## The density of TaAl3 (I4/mmm) and the biaxial strain in the (100) plane needed to hit the target

My goal was a density of 7.118 g/cm³ for TaAl3 (I4/mmm), within 0.007 g/cm³, by adjusting the biaxial strain in the (100) plane. I did the calculations in VASP at the PBEsol level. Any run I do has to be at one of -1.5, -1, -0.5 and 0 %, as no other settings are possible.

Starting at −0.5 %, I got a value of 7.020 g/cm³. The value so far was too low. Since stretching a crystal usually lowers its density, I knew which side to go to, and the next run at −1 % gave 7.069 g/cm³. From a linear estimate based on the last two results, the target should lie near −1.50 %. I ran the closest available setting, −1.5 %, and got 7.120 g/cm³. This is close enough to 7.118 g/cm³, and the search ended with that run.